Among 8 crystals of three elements, the aim is to find one whose onset of strong absorption equals 2.51 eV to within 0.10 eV. Candidates are calculated one after another with LDA in Elk. The crystal structures used in these calculations had previously been relaxed with HSE06.

The following table reports the band gap of each candidate from earlier calculations.

\begin{tabular}{lr}
\hline
candidate & band gap (eV) \\
\hline
CaHF (half-Heusler) & 4.3 \\
NaCdF3 (cubic perovskite) & 2.3 \\
Ca4H7F (P-43m) & 0.8 \\
Ge3PbTe4 (R3m) & 0.5 \\
Ca4H3F5 (P-43m) & 4.5 \\
MgSiO3 (R-3) & 6.2 \\
Ba2SnO4 (I4/mmm) & 2.7 \\
RbCdF3 (cubic perovskite) & 2.9 \\
\hline
\end{tabular}

Within crystals of three elements, earlier results link a larger band gap to a higher onset of strong absorption in most cases. The candidates are chosen accordingly. Starting with NaCdF3, the onset of strong absorption is found to be 4.50 eV. Too high a value calls for a smaller band gap, so Ge3PbTe4 (0.5 eV) follows. It gives 1.04 eV. A linear estimate from the last two results puts the target near a band gap of 1.3 eV. The nearest remaining candidate is Ca4H7F (0.8 eV), which yields 3.49 eV. The search ends without a match. According to the results obtained and the rule guiding the search, the wanted crystal should have a band gap between 0.5 eV and 0.8 eV, yet no candidate still untried falls in this range. The nearest value, 3.49 eV, belongs to Ca4H7F.